Finding the pressure that gives PbSe (rock salt) a chosen lattice parameter a

Using PBEsol in VASP, we look for the pressure that brings the lattice parameter a of PbSe (rock salt) to 5.874 Å, with a tolerance of 0.010 Å. The available settings are limited to 0, 2, 4, 6 and 8 GPa.

Our first try is at 4 GPa, which gives 5.969 Å. Our current value is too high, and pressure usually shortens the lattice parameters. The search therefore moves to 8 GPa, which gives 5.869 Å. The result is close enough to the target, so we are done after two runs. Between the runs, the value would pass exactly 5.874 Å at about 7.80 GPa, judging by interpolation.